Which of 12 crystals that contain gallium has a shear modulus of 34.39 GPa, within 2.00 GPa? To answer this, the shear modulus is computed with PET-OMAD-S, using UPET, for one candidate at a time.

The table below lists the volume per atom of each candidate, taken from earlier calculations.

```
candidate,structure,volume per atom (Å³)
Ga2In3P5,I-4m2,23.2
Ga4InAs2P3,R3m,22.2
AlGa7As5P3,Pm,21.7
Ti3V3GaGe,R3,14.3
Al3GaTe2S4,Cm,25.0
Ga4B3P7,Cm,15.9
AlGa4P5,I-4,20.2
Ga3AsP2,P3m1,20.9
AlGa2In2N5,C222,12.7
Ga3As2P,P3m1,21.8
Al2Ga3InN6,P-4m2,11.7
Ga4SbAs3,P-43m,24.1
```

For crystals that contain gallium, earlier results show a general trend: where the volume per atom is larger, the shear modulus is mostly lower. This trend guides the choice.

The search begins with Al3GaTe2S4, and the calculation gives 20.48 GPa. This is too low, so the next candidate should have a smaller volume per atom: Ga3As2P, with 21.8 Å³. It gives 38.69 GPa. A straight line fitted to the previous two results reaches the target at a volume per atom of about 22.6 Å³. Of those not yet calculated, Ga4InAs2P3 (22.2 Å³) comes nearest and yields 36.56 GPa. This is too high, so the next candidate should have a larger volume per atom: Ga2In3P5, with 23.2 Å³. It gives 34.19 GPa. Since this result is within the tolerance of the target value, the search among the candidates is complete.